There are 13 crystals of space group C222_1 to choose from. We want one with a minimum direct gap of 1.2 eV, give or take 0.2 eV. Each candidate is calculated in turn with r2SCAN in the unnamed code. Earlier calculations give the mean nearest-neighbour distance of each candidate. The table lists them.

```
candidate   mean nearest-neighbour distance (Å)
SiO2                                       1.61
NaLiAl2Se4                                 2.45
AlIn2Sb3                                   2.73
SiGeO4                                     1.64
CO2                                        1.38
GeO2                                       1.73
SnSe2                                      2.54
AlGa2Sb2As                                 2.54
SnO2                                       1.93
NaLiGa2Se4                                 2.47
AlGaInP3                                   2.40
Se2C                                       1.99
AlGa2Sb3                                   2.66
```

A rule of thumb guides the next pick. In earlier results for crystals of space group C222_1, those with a larger mean nearest-neighbour distance mostly have a smaller minimum direct gap.

For NaLiGa2Se4, the first candidate, the minimum direct gap is 2.4 eV. The result is above the target. We turn to a crystal with a larger mean nearest-neighbour distance: AlIn2Sb3, at 2.73 Å. Its result is 0.7 eV. A linear estimate puts the ideal mean nearest-neighbour distance at about 2.65 Å. Among those left, AlGa2Sb3 is nearest with 2.66 Å. It gives 0.9 eV. The result is below the target. We turn to a crystal with a smaller mean nearest-neighbour distance: SnSe2, at 2.54 Å. Its result is 1.3 eV. This is the crystal the search was looking for.